Which of these 11 crystals that contain nitrogen has an effective hole mass of 1.07 mₑ, within 0.03 mₑ? The effective hole mass is calculated with r2SCAN+rVV10 in the unnamed code, one candidate at a time.

The band gap of each candidate comes from earlier calculations and is collected in the following table.

| candidate | structure | band gap (eV) |
|---|---|---|
| GaB2N3 | Fmm2 | 3.322 |
| AlInBN3 | P3m1 | 1.407 |
| Sc4BN5 | C2/m | 0.509 |
| YAl2N3 | P-3m1 | 0.933 |
| Ga6AsN5 | R32 | 0.405 |
| Si3Ge3N8 | Cc | 4.083 |
| YSc3AlN5 | R3m | 0.447 |
| SiPbN2 | P3m1 | 1.220 |
| Y5Sc3In4N12 | I-4m2 | 0.857 |
| Sc4InN5 | Immm | 0.982 |
| Sc5AlN6 | P-6m2 | 1.139 |

The choice here is guided by earlier results for crystals that contain nitrogen, where a larger band gap has mostly come with a larger effective hole mass. Starting with Si3Ge3N8, the calculation gives 1.47 mₑ. That is too high, so the next candidate has a smaller band gap: GaB2N3, with 3.322 eV. It gives 1.09 mₑ. This crystal is within the tolerance, and the search is complete.